The density of Co3Ni3PtW (P-4m2) is to be brought to 12.742 g/cm³, within 0.005 g/cm³, by choosing the strain along [110] under uniaxial stress. Calculations use CHGNet 0.3.0 in the chgnet package. Only the settings -2, -1, 0, +1 and +2 % are available for calculation.

The search starts at −1 %, which gives 12.766 g/cm³. The last result was too high. The relevant physical fact is that stretching a crystal usually lowers its density. Accordingly, 0 % was chosen next. This run gave 12.743 g/cm³. The target is met within the tolerance. The search ends with this run.